For ScAlN2 (R3m), which pressure gives a volume per atom of 11.390 Å³, to within 0.050 Å³? Calculations with PBEsol, run in GPAW, will tell us. The set of available settings is limited to 0, 4, 8 and 16 GPa.

At 0 GPa, the first calculation gives 12.355 Å³. Our value is too high. It is known that pressure lowers the volume per atom, so the search continues with 8 GPa. This gives 11.821 Å³.

A straight line through the last two runs reaches the target at about 14.5 GPa. The nearest available setting is 16 GPa, which gives 11.380 Å³. This result is close enough to the target, so no further runs are needed.

Below is a summary of all the runs, kept in the order in which they were made.

\begin{tabular}{lr}
\hline
pressure (GPa) & volume per atom (Å³) \\
\hline
0 & 12.355 \\
8 & 11.821 \\
16 & 11.380 \\
\hline
\end{tabular}